# Selecting among crystals that contain silver by their maximum zone-centre phonon frequency without LO shift

This page records a search among 15 crystals that contain silver for a maximum zone-centre phonon frequency without LO shift of 198 cm⁻¹ (tolerance 5 cm⁻¹). Each candidate was calculated individually with EAM as implemented in LAMMPS. The following table gives the previously known mean atomic mass for every candidate.

| candidate | mean atomic mass (u) |
|---|---|
| CuAgPt2 (Heusler) | 140.39 |
| AgAu (P4/mmm) | 152.42 |
| Ta3Ag (Cu3Au type) | 162.68 |
| AlCuAgPt (F-43m) | 98.37 |
| TaAg3 (Cu3Au type) | 126.14 |
| Al2CuAg (R3m) | 56.34 |
| NiCu2Ag (I-4m2) | 73.41 |
| AgAu3 (Cu3Au type) | 174.69 |
| AgMo (Cmme) | 101.91 |
| NiAgAu2 (F-43m) | 140.13 |
| Co3Ni4Ag (P2/m) | 64.93 |
| Ag5Pt3 (Pm) | 140.57 |
| AlCu2Ag (R3m) | 65.49 |
| CuAg (WC type) | 85.71 |
| AgAuPt2 (C2/m) | 173.75 |

In earlier results for crystals that contain silver, crystals with a higher mean atomic mass have mostly shown a lower maximum zone-centre phonon frequency without LO shift. This observation is used to choose among the candidates.

1. The first candidate is Al2CuAg, whose maximum zone-centre phonon frequency without LO shift comes out as 287 cm⁻¹.
2. To lower the result, a candidate with a higher mean atomic mass is needed. NiAgAu2, at 140.13 u, gives 164 cm⁻¹.
3. Linear estimate from the last two points: target at a mean atomic mass of about 116.97 u. Closest remaining candidate: TaAg3, at 126.14 u. Result: 183 cm⁻¹.
4. The last two results define a straight line. It reaches the target at a mean atomic mass of about 115.10 u. Among those left, AgMo is closest, at 101.91 u, and gives 250 cm⁻¹.

With four runs completed, the search is closed without a result. The wanted crystal is expected to have a mean atomic mass somewhere between 101.91 u and 126.14 u, according to the results and the rule followed throughout, and no untried candidate meets this condition. The closest value was 183 cm⁻¹, found for TaAg3.